To find the strain along [110] under uniaxial stress at which MgZnO2 (P4/mmm) attains a minimum direct gap of 4.598 eV, within 0.009 eV, we performed a series of HSE06@PBE calculations with GPAW. The geometries underlying these results were relaxed with PBEsol in a preceding step. Since runs are possible only at -3, -1.5, 0, +1.5 and +3 %, the answer is restricted to these values.

Starting at +1.5 %, we obtain 4.459 eV.

The value is below the target, but a single point cannot reveal which way to move, so a further calculation at 0 % was performed. It gives 4.553 eV.

The direction of the last step was correct, but its size was insufficient. A run further along, at −1.5 %, gives 4.582 eV.

From a linear estimate through the previous two runs, the target should lie at about −2.3 %. The closest setting that can be used is −3 %, and it gives 4.604 eV.

The result is thus within the tolerance, and the search concluded after four runs in total.

A complete record of the runs discussed above is given in the table that follows, in the order of their execution.

| strain (%) | minimum direct gap (eV) |
|---|---|
| 1.5 | 4.459 |
| 0 | 4.553 |
| −1.5 | 4.582 |
| −3 | 4.604 |